### Tuning the volume per atom of GaAs (zinc blende) by share of Ga replaced by B

The aim is to find the share of Ga replaced by B that gives GaAs (zinc blende) a volume per atom of 21.490 Å³, to within 0.500 Å³. Runs with PBE in SIESTA settle the question. Runs are available only at the following settings: 0, 25, 50, 75 and 100 %.

At 75 %, the starting point, the result is 16.596 Å³. That is too low. One run does not show which way to go, so a second run follows at 100 %. It gives 14.283 Å³. The last two runs, joined by a straight line, give an estimate of about 22 %. The next run therefore goes to 25 %, the nearest available setting, giving 21.439 Å³. That falls within the tolerance, which completes the search in three runs.